### Finding the pressure that gives MgGeSn2O4 (Cm) a chosen mean nearest-neighbour distance

We look for the pressure that brings the mean nearest-neighbour distance of MgGeSn2O4 (Cm) to 2.0289 Å, within 0.0006 Å, using rev-vdW-DF2 calculations in VASP 6.6.1. Only the settings 0, 0.5, 1 and 2 GPa are available for runs.

First run: 0 GPa, giving 2.0265 Å. An extreme setting was tried first, and its value is too low. The search therefore moves to the remaining side, starting with 1 GPa, which yields 2.0289 Å. The result is close enough to 2.0289 Å, and the search is complete after two runs.